Which of the crystals of space group Aem2 has the wanted formation energy

This part records a search among 10 crystals of space group Aem2 for a formation energy of -0.13 eV/atom, within 0.03 eV/atom. Each candidate was calculated on its own with PET-OMAD-S in UPET 0.3.1. The mean atomic mass of each candidate was already known. I list it below.

| candidate | mean atomic mass (u) |
|---|---|
| Al2GaInN4 | 37 |
| CdGeAs2 | 84 |
| CdSnAs2 | 95 |
| CdSiAs2 | 73 |
| Ti2Si3Ge | 42 |
| CdCu2SnTeSe3 | 90 |
| ZnAl2Se4 | 62 |
| CdCu2SnTe4 | 109 |
| MgGa2SiAs4 | 61 |
| CdPbAs2 | 117 |

Among crystals of space group Aem2, the earlier calculations mostly pair a higher mean atomic mass with a higher formation energy. I applied this rule only to crystals of space group Aem2 when choosing the next candidate.

I started with Ti2Si3Ge, whose formation energy came out as -0.43 eV/atom. The result was below the target, so the next run was ZnAl2Se4, with its higher mean atomic mass of 62 u. It gave -0.78 eV/atom. ZnAl2Se4 did not follow the rule of thumb: its result moved away from the target. So the mean atomic mass is only part of the picture, and the search continued. To bring the value up, I turned to a crystal with a higher mean atomic mass. That was CdCu2SnTe4, at 109 u, which gave -0.11 eV/atom. The value is close enough to -0.13 eV/atom, so this crystal is the one I wanted, found after three runs.